The biaxial strain in the (110) plane needed for a target phonon-limited hole mobility at 300 K in Si (diamond)

This search looks for the biaxial strain in the (110) plane at which the phonon-limited hole mobility at 300 K of Si (diamond) hits 1667.8 cm²/(V s) to within 50.0 cm²/(V s), using PBEsol as implemented in Quantum ESPRESSO 7.5. Mobilities combine HSE06 bands (VASP) with GGA electron–phonon couplings (Quantum ESPRESSO). Calculations can be done at 0, +0.75, +1.5 and +2.25 %, and at no other setting.

At 0 % the result is 548.7 cm²/(V s).
The first run sat at one end of the available range and came out too low, so only settings on one side remain. The next run uses +0.75 % and gives 1303.6 cm²/(V s).
Going further in the same direction, we run at +1.5 % and obtain 1696.8 cm²/(V s).
That is within the tolerance, so the search ends here.
By interpolation between the runs, 1667.8 cm²/(V s) exactly corresponds to about +1.445 %.